**HfSiC2 (P3m1): adjusting the biaxial strain in the (0001) plane to reach a given volume per atom**

We want to know the biaxial strain in the (0001) plane for which the volume per atom of HfSiC2 (P3m1) comes to 13.6 Å³ within 0.1 Å³. Calculations with PBE, carried out in VASP 6.6.1, will tell us. Only -3, -1.5, 0, +1.5 and +3 % are available as settings for the runs, and any answer must be chosen from among them.

The first calculation, at 0 %, yields 13.2 Å³.

Our current result is too low, and we know that stretching a crystal usually gives it more volume. This tells us which side of the range to search, and the next run, with +1.5 %, gives 13.5 Å³. This result is within the tolerance, which completes the search.